Crystals of space group R3m that contain antimony: identification of a crystal with a specified net spin moment per atom

Which of 12 crystals of space group R3m that contain antimony has a net spin moment per atom of 1.459 μB within 0.030 μB? To answer this, the net spin moment per atom was calculated candidate by candidate using PBE in VASP. For each candidate, the mean nearest-neighbour distance is available from earlier calculations and is given in the following table.

```
candidate,mean nearest-neighbour distance (Å)
InFeCo4NiSb,2.53
Mn2NiAuSb2,2.59
Mn2NiCuSb2,2.57
Mn2CoCuSb2,2.53
Fe3SbO7,1.91
Mn2CoNiSb2,2.52
Mn2CoAgSb2,2.54
Mn2FeCuSb2,2.54
Fe2SbAsO6,1.89
Mn2SbAsO6,1.93
FeSbO3,1.95
Mn2CoAuSb2,2.54
```

Among crystals of space group R3m that contain antimony, a larger mean nearest-neighbour distance has mostly gone with a larger net spin moment per atom in earlier results, and the selection was made accordingly.

For Mn2CoAuSb2, the first candidate, the calculated net spin moment per atom is 1.338 μB. This is below the target, so a crystal with a larger mean nearest-neighbour distance was chosen next: Mn2NiAuSb2, whose mean nearest-neighbour distance is 2.59 Å. It gives 1.495 μB. The linear estimate from the last two results is a mean nearest-neighbour distance of about 2.58 Å. The closest remaining candidate is Mn2NiCuSb2, with 2.57 Å, and it yields 1.457 μB. The result matches the target of 1.459 μB within the tolerance, so this is the crystal sought.